**Search for a target minimum direct gap among crystals that contain aluminium**

Calculations with rSCAN in VASP are used to identify, among 9 crystals that contain aluminium, a crystal with a minimum direct gap of 2.23 eV, within 0.20 eV. Candidates are taken one at a time. The mean atomic mass of each candidate is already known and is listed below.

<table>
<tr><th>candidate</th><th>structure</th><th>mean atomic mass (u)</th></tr>
<tr><td>GaAlSb2</td><td>P-4m2</td><td>85.06</td></tr>
<tr><td>Y3Al2BN6</td><td>P3m1</td><td>34.63</td></tr>
<tr><td>GaAlAs2</td><td>P-4m2</td><td>61.64</td></tr>
<tr><td>TaMnAlCo</td><td>F-43m</td><td>80.45</td></tr>
<tr><td>Sc2AlN3</td><td>P-3m1</td><td>26.49</td></tr>
<tr><td>AlSb</td><td>wurtzite</td><td>74.37</td></tr>
<tr><td>AlN</td><td>wurtzite</td><td>20.49</td></tr>
<tr><td>Al2O3</td><td>R-3c</td><td>20.39</td></tr>
<tr><td>Al2GaInP4</td><td>R3m</td><td>45.30</td></tr>
</table>

In selecting candidates, use was made of the observation that crystals that contain aluminium with a higher mean atomic mass mostly have a smaller minimum direct gap, according to earlier results.

The first candidate is Al2GaInP4, with a calculated minimum direct gap of 1.67 eV. The result lies below the target, so Y3Al2BN6, whose mean atomic mass is lower at 34.63 u, is calculated next. It yields 2.30 eV. Its value lies within the tolerance, and it is thus the crystal sought.